**Determination of the pressure at which Pd3Se2 (R32) attains a target mean nearest-neighbour distance**

The aim was to find the pressure for which the mean nearest-neighbour distance of Pd3Se2 (R32) equals 2.454 Å to within 0.005 Å. To this end, MACE-MPA-0 calculations were run with MACE. No runs can be carried out except at 0, 2.5, 5, 7.5 and 10 GPa.

The first run, at 0 GPa, gave 2.554 Å. A value that is too high has been obtained up to this point. Since pressure usually brings the atoms closer together, the setting 2.5 GPa is selected next, and the result is 2.517 Å. A straight line through the last two runs reaches the target at about 6.8 GPa. The nearest available setting, 7.5 GPa, was used next and gave 2.470 Å. Drawing a straight line through the last two points yields about 9.2 GPa for the target. The next run was therefore performed at 10 GPa, giving 2.456 Å. This lies within the tolerance, and the search is ended.